Calculations with MEAM in LAMMPS are used to determine the biaxial strain in the (0001) plane at which the volume per atom of Co3Pd (R-3m) equals 11.92 Å³, within a tolerance of 0.02 Å³. Each run must use one of the following settings: -2.25, -1.5, -0.75 and 0 %.

The first run, at 0 %, gives 12.14 Å³. It is known that stretching a crystal usually gives it more volume. With the present value too high, the search therefore continues with −1.5 %, and the result is 11.92 Å³. The result falls within the tolerance, and the search stops after two runs.